Which biaxial strain in the (001) plane gives Ba2SrTi3O9 (Amm2) a strain normal to the plane of 0.94 %, within 0.09 %? This is determined with PET-OMAD-S in UPET 0.3.1. The available settings are limited to -1.6, -0.8, +0.8 and +1.6 %.

At +1.6 % the result is -0.81 %.

So far the result is too low, and because a crystal that is stretched in a plane usually gets thinner across it, the search moves to +0.8 %: -0.43 %.

A linear estimate through the last two results gives about -2.08 %. Nearest available is -1.6 %: 0.93 %.

This meets the target within the tolerance. The search ends after three runs.